## RbKCa2F6 (Fm-3m): strain along [001] under uniaxial stress required for a target volume per atom

Calculations with r2SCAN in GPAW serve to find the strain along [001] under uniaxial stress at which the volume per atom of RbKCa2F6 (Fm-3m) equals 17.65 Å³ within 0.02 Å³. Calculations are available only at 0, +1, +2 and +3 %.

The search starts at 0 %, which gives 17.53 Å³.

The result is too low, and because stretching a crystal usually gives it more volume, the search moves to +2 %, where the value is 17.78 Å³.

A linear estimate from the last two runs puts the target near +1.0 %. The closest setting available is +1 %, which gives 17.65 Å³.

The search thus ends after three runs, the target of 17.65 Å³ being met within the tolerance.